Looking among crystals of four elements for a set effective electron mass

Of 10 crystals of four elements, one is sought whose effective electron mass is 0.14 mₑ, within 0.02 mₑ. Runs use PBE in VASP, one candidate after another.

Earlier calculations give the band gap of each candidate, as listed below.

| candidate | structure | band gap (eV) |
|---|---|---|
| Cd2PbSe2S | I-4m2 | 1.047 |
| BaSrHf2O6 | I-42m | 3.850 |
| Y2Si3P4O3 | P-42_1m | 1.275 |
| MgZnGeO4 | Imma | 1.837 |
| YAlInN3 | P3m1 | 1.601 |
| Sc4AlGa3N8 | P-4 | 2.539 |
| Al3GaIn2As6 | Cm | 0.498 |
| La2Te2BrCl | P2_1/c | 0.801 |
| Li2ZnGe2O6 | P2 | 2.780 |
| Al8In2Sb5P5 | Cm | 0.529 |

Earlier results for crystals of four elements show that those with a larger band gap mostly have a larger effective electron mass. This guides the choice here, though the rule is drawn from crystals of four elements only.

The first candidate is La2Te2BrCl, with an effective electron mass of 0.55 mₑ. Too high. The next candidate should have a smaller band gap, so Al3GaIn2As6 (0.498 eV) is tried. It gives 0.04 mₑ. A straight line through the two latest results meets the target at a band gap of about 0.557 eV. Al8In2Sb5P5 (0.529 eV) is the nearest still untried, and it gives 0.13 mₑ. This is the crystal in question, and the search ends.